**Searching crystals that contain oxygen for a chosen elastic constant C12**

We search 11 crystals that contain oxygen for one with an elastic constant C12 of 67.57 GPa, within 3.00 GPa. One candidate at a time is calculated with PET-OMat-S in UPET. The following table gives the volume per atom of the candidates, taken from earlier calculations.

| candidate | volume per atom (Å³) |
|---|---|
| Ca3Mn2O8 (R-3m) | 12.849 |
| HfVCu2O4 (P4/mmm) | 10.616 |
| TiO (Pm-3m) | 11.252 |
| LaZrTaO6 (P312) | 14.655 |
| CrPbO3 (cubic perovskite) | 11.908 |
| BaSrMgReO6 (F-43m) | 13.196 |
| KSbSO2 (P4mm) | 19.521 |
| ScCrFeCoO6 (R3) | 10.272 |
| ScGaB2O6 (R-3) | 9.596 |
| AlInAu2O4 (R-3m) | 13.303 |
| LaEuV2O8 (I-4m2) | 15.213 |

To decide which candidate to try, we use what is known about crystals that contain oxygen. Earlier results show that those with a larger volume per atom mostly have a lower elastic constant C12.

We start with ScGaB2O6, which gives 131.85 GPa.

The result is above the target. The next choice is a crystal with a larger volume per atom: LaZrTaO6, at 14.655 Å³. It gives 129.53 GPa.

The value exceeds the target, so a crystal with a larger volume per atom comes next. For KSbSO2, with 19.521 Å³, the result is 65.91 GPa.

The result lies within the tolerance around the target, which makes this crystal the answer to the search.